Which of the crystals of space group P3m1 has the wanted minimum direct gap?

In this exercise, the minimum direct gap of 12 crystals of space group P3m1 is calculated one at a time with PW91 in GPAW 26.7.0 until one comes within 0.070 eV of 2.133 eV. For each candidate, the mean nearest-neighbour distance was obtained in earlier calculations. The values are collected here.

| candidate | mean nearest-neighbour distance (Å) |
|---|---|
| AlBPN | 1.7767 |
| Mg4TeSeS2 | 2.5243 |
| Ga4As3P | 2.4558 |
| ZnCd3Te4 | 2.7836 |
| AlGa2P3 | 2.3896 |
| ZnBeSe2 | 2.3069 |
| Sc2AlInN4 | 2.0362 |
| ZnCd3S4 | 2.4803 |
| ZnCd3Se4 | 2.6003 |
| MgHgSe2 | 2.6326 |
| Zn4TeSeS2 | 2.4122 |
| LaLuO3 | 2.2923 |

For crystals of space group P3m1, the mean nearest-neighbour distance and the minimum direct gap mostly move in opposite directions in earlier results, with a larger mean nearest-neighbour distance going with a smaller minimum direct gap. The choice below follows this.

The search begins with AlGa2P3, whose minimum direct gap is 1.689 eV. Since the result is too low, we pick a crystal with a smaller mean nearest-neighbour distance, namely LaLuO3 (2.2923 Å), and get 4.348 eV. Too high. A larger mean nearest-neighbour distance is needed, so ZnBeSe2 (2.3069 Å) is next, giving 2.126 eV. This crystal matches the target of 2.133 eV within the tolerance, so it is the one we were looking for.